### Tuning the minimum direct gap of SnPbSeS (Pm) by biaxial strain in the (001) plane

Search over biaxial strain in the (001) plane for SnPbSeS (Pm). Target minimum direct gap: 1.769 eV within 0.009 eV. Each run is a B3PW91 calculation in PySCF. Geometry relaxation was done separately, using rev-vdW-DF2. The available settings are -3, -2, -1 and 0 %. No others can be run.

At 0 %, the first calculation gives 1.801 eV. An extreme setting was used for the first run. The value it gave was too high. The search can only move one way from there. -1 % came next. It gave 1.773 eV. This is close enough. The search is complete after two runs.